## The ionisation energy of sheets that contain bromine: looking for a match

Using LDA in GPAW, we calculate the ionisation energy of 10 sheets that contain bromine, one at a time, until we find one at 6.72 eV within 0.05 eV. All calculations start from crystal structures relaxed with rev-vdW-DF2. The table below gives the band gap for each candidate, taken from earlier calculations.

```
candidate	form	band gap (eV)
PbBr2	turned 180°, Br over a deeper Br	2.505
AlTlBr4	2 layers	2.473
InBr	3 layers	1.210
MoBr2O2	single layer	0.918
CrSBr	single layer	0.282
Al2InTlBr8	2 layers	2.201
CdPbBr4	2 layers	2.726
SnPbBr4	2 layers	2.036
MnZnBr4	2 layers	1.093
GePbPBr	2 layers	0.518
```

Earlier results show that, for sheets that contain bromine, the ionisation energy is mostly higher where the band gap is larger. This is the rule we use to pick candidates.

1. We begin with GePbPBr, which gives 5.47 eV.
2. The result is below the target. We therefore move to a larger band gap and try SnPbBr4 (2.036 eV), which gives 6.71 eV.

So this crystal is the one we were searching for, and we can stop here.